We searched among 13 crystals that contain nitrogen for one with a minimum direct gap of 1.1 eV, within 0.1 eV, calculating the minimum direct gap with mBJ in VASP for one candidate at a time. All calculations were performed on structures that had previously been relaxed with PBEsol. For all candidates, the mean atomic mass is available in advance and is summarized below.

```json
[
  {"candidate": "CdGeN2 (R-3m)", "mean atomic mass (u)": 53.3},
  {"candidate": "ScIn2N3 (P-3m1)", "mean atomic mass (u)": 52.8},
  {"candidate": "ScAl2N3 (Immm)", "mean atomic mass (u)": 23.5},
  {"candidate": "AlNO4 (I-4)", "mean atomic mass (u)": 17.5},
  {"candidate": "ScAlGa2N4 (P-42m)", "mean atomic mass (u)": 33.4},
  {"candidate": "La3Al3N2O6 (Cm)", "mean atomic mass (u)": 44.4},
  {"candidate": "GaN (zinc blende)", "mean atomic mass (u)": 41.9},
  {"candidate": "YScGaN3 (P3m1)", "mean atomic mass (u)": 40.9},
  {"candidate": "Sc2GaB3N6 (Cm)", "mean atomic mass (u)": 23.0},
  {"candidate": "GaAlN2 (Pmn2_1)", "mean atomic mass (u)": 31.2},
  {"candidate": "BC2N (P222_1)", "mean atomic mass (u)": 12.2},
  {"candidate": "Sb3N5 (Cmcm)", "mean atomic mass (u)": 54.4},
  {"candidate": "AlGaIn2N4 (Pc)", "mean atomic mass (u)": 47.8}
]
```

Earlier results for crystals that contain nitrogen link a higher mean atomic mass to a smaller minimum direct gap in most cases, and this tendency served as a guide in choosing among them.

The initial calculation, for BC2N, gives 3.3 eV. As the value lies above the target, the search continued with GaAlN2, which has a higher mean atomic mass of 31.2 u and gives 4.0 eV. The result for GaAlN2 did not follow the expected trend and moved away from the target, a reminder that the mean atomic mass is not all that matters. The search went on from there. As the value lies above the target, the search continued with CdGeN2, which has a higher mean atomic mass of 53.3 u and gives 2.0 eV. This is above the target, so we turned to a crystal with a higher mean atomic mass, namely Sb3N5 (54.4 u), which gives 1.2 eV. Its value matches the target of 1.1 eV within the tolerance, so this is the crystal that was sought.